At what biaxial strain in the (100) plane is the mean nearest-neighbour distance of HfPtSe4 (C2/m) equal to 2.5853 Å, within 0.0007 Å? We settle this with PBE+D3(BJ) calculations in GPAW. Calculations can be done at 0, +1.2, +2.4 and +3.6 % and at no other settings.

At 0 %, the first result is 2.5758 Å. We are too low at the moment. Recall that stretching a crystal usually moves its atoms apart. Following that, we try +1.2 % next, which gives 2.5804 Å. A straight line through the last two runs reaches the target at about +2.5 %. The nearest available setting is +2.4 %, and it gives 2.5854 Å. That meets the target, so we stop after three runs.